### Control of the density of Ta4VC5 (R-3m) by biaxial strain in the (0001) plane

The target is a density of 12.97 g/cm³ ± 0.02 g/cm³ for Ta4VC5 (R-3m). The required biaxial strain in the (0001) plane is found from PBE runs in VASP. Calculations are available only at -1, 0, +1 and +2 %.

A first calculation at 0 % yields 12.81 g/cm³.

The value is too low. Since stretching a crystal usually lowers its density, the next setting is -1 %, which gives 12.97 g/cm³. This is within tolerance of the target, and no further runs are needed.